Calculations with PBE+D3(BJ) in VASP are used to determine the biaxial strain in the (0001) plane at which MgZn4S5 (R3m) reaches a band gap of 1.95 eV, allowing a deviation of 0.03 eV. Before these calculations were carried out, the crystal structures had been relaxed with a different method, PBE. Calculations are available only at -1.5, 0, +1.5 and +3 %, so the answer can be given only in terms of these settings.

Starting at 0 %, the first run returns 2.15 eV. With the value too high and only one point available, it is unclear which way the setting should move, so a further run is made at +1.5 %, where the result is 2.04 eV. From a straight line through the last two results, the target should be reached at about +2.7 %, and the run at the nearest available setting, +3 %, yields 1.88 eV. The search ends without a setting that meets the tolerance. The target of 1.95 eV lies between the results at the neighbouring settings +1.5 % and +3 %, yet neither comes close enough, the nearer being +3 % with 1.88 eV. A straight line between the two results would reach the target at about +2.3 %.

For reference, the table that follows lists every run discussed so far, arranged in the sequence in which it was performed.

```
strain (%)  band gap (eV)
0                    2.15
1.5                  2.04
3                    1.88
```